The aim is to find the strain along [1-100] under uniaxial stress that gives Ba3SrNb2O9 (P6_3/mmc) a transverse strain of −0.447 %, within 0.040 %. This is worked out with a series of calculations using PET-OMat-S in UPET 0.3.1. Only -1.5, -0.75, +0.75 and +1.5 % are available as settings for the runs.

A first calculation at +0.75 % yields −0.214 %. Physics gives a clear hint here, since a crystal that is stretched in one direction usually shrinks across it. As the value so far is too high, the next step is +1.5 %, which yields −0.427 %. With this result inside the tolerance, the search is complete after two runs.